# Which of the crystals that contain scandium reaches a given minimum direct gap

Which of 11 crystals that contain scandium has a minimum direct gap of 2.01 eV, within 0.06 eV? We calculate the minimum direct gap with vdW-DF-C09 in SIESTA, one candidate after another. For each candidate, the volume per atom is already known from earlier calculations:

```
candidate   structure  volume per atom (Å³)
LiScAs2O7          C2                  12.5
Sc2GaInO6       P-3m1                  12.3
LuScIn2N4        P2/m                  12.5
ScInCu2O4        P2/m                  13.3
ScSb3Te5Se         Pm                  30.9
Sc2Zn2S5        P-3m1                  18.4
ScGe2SbSe5       P3m1                  24.1
Sc2GeSb2S7      P-3m1                  22.0
ScTaGe2O6       Fm-3m                  12.8
ScNbP2I2           Pm                  26.9
ScGe2SbTe5       P3m1                  29.0
```

For crystals that contain scandium, earlier results link a larger volume per atom to a mostly smaller minimum direct gap, and the search relies on this link. The first candidate is ScGe2SbSe5, and its minimum direct gap comes out as 0.70 eV. Since the result is too low, the next candidate has a smaller volume per atom. We choose ScTaGe2O6 (12.8 Å³) and obtain 1.60 eV. To bring the result up, we take a crystal with a smaller volume per atom, namely Sc2GaInO6 at 12.3 Å³. Its result is 2.00 eV. With this value within the tolerance, the search has found its crystal after three runs.